Which of 8 crystals that contain hydrogen has a minimum direct gap of 1.08 eV, within 0.10 eV? To answer this, rVV10 calculations are run in the unnamed code on one candidate after another. The mean nearest-neighbour distance of each candidate, known from earlier calculations, is listed in the table below.

| candidate | mean nearest-neighbour distance (Å) |
|---|---|
| PH5C4SO4 (P-1) | 1.27 |
| H8SeC9 (P2_1/c) | 1.21 |
| H2C4SN (P2_1/c) | 1.27 |
| H2C5S2BrN2 (P2_1/c) | 1.36 |
| H3C4S2NO (P-1) | 1.31 |
| HC (Pbca) | 1.09 |
| SiH9C3Cl (P2_1/m) | 1.23 |
| H5C4SNO4 (P-1) | 1.22 |

For crystals that contain hydrogen, it is known from earlier results that the mean nearest-neighbour distance and the minimum direct gap mostly move in opposite directions: those with a larger mean nearest-neighbour distance tend to have a smaller minimum direct gap. This served as a guide in choosing.

1. As a starting point, H8SeC9 is calculated, giving a minimum direct gap of 2.40 eV.
2. As this is above the target, the next candidate is H2C4SN, whose mean nearest-neighbour distance of 1.27 Å is larger. Its calculation yields 2.80 eV.
3. The result for H2C4SN moved away from the target, contrary to the rule of thumb, which shows that the mean nearest-neighbour distance is not the only factor. The search nevertheless continues. Since the result lies above the target, the next candidate should have a larger mean nearest-neighbour distance. This is H2C5S2BrN2, with 1.36 Å, and its calculation gives 1.16 eV.

This crystal therefore meets the target of 1.08 eV, and no further candidates need to be examined.